This search aims to identify, among 10 crystals that contain sulfur, one whose mean nearest-neighbour distance equals 2.180 Å within 0.030 Å. The mean nearest-neighbour distance of each candidate is computed individually with r2SCAN in the unnamed plane-wave code. The table below gives the known mean atomic mass of every candidate.

| candidate | structure | mean atomic mass (u) |
|---|---|---|
| Li8SeS3O16 | P1 | 17.38 |
| Ga4Te2SeS3 | Cm | 70.92 |
| Be2AlCuS4 | I-42m | 29.60 |
| La4TeSO4 | Cmmm | 77.93 |
| Ag5PS4I2 | Amm2 | 79.36 |
| MgCdS2 | P-3m1 | 50.21 |
| Sn3PbSeS3 | Imma | 92.31 |
| WMo2S9 | P-3m1 | 55.36 |
| In4Se3S | Pm-3m | 91.03 |
| Hg3Te2S | P3m1 | 148.17 |

In earlier results for crystals that contain sulfur, the mean nearest-neighbour distances and mean atomic masses mostly rise together: a higher mean atomic mass goes with a larger mean nearest-neighbour distance. The search draws on this.

The first candidate is In4Se3S, with a calculated mean nearest-neighbour distance of 2.908 Å. As the value is too high, a candidate with a lower mean atomic mass is selected, namely Li8SeS3O16, with 17.38 u. Its result is 1.634 Å. A linear estimate through the last two points indicates a mean atomic mass of about 48.94 u for the target. The remaining candidate nearest to this is MgCdS2, at 50.21 u, which gives 2.665 Å. The straight line defined by the two most recent results reaches the target at a mean atomic mass near 34.77 u. Accordingly, Be2AlCuS4 is calculated next, its mean atomic mass of 29.60 u being the closest among those left. The result is 2.168 Å. With this result inside the tolerance, the search identifies this crystal as the one sought.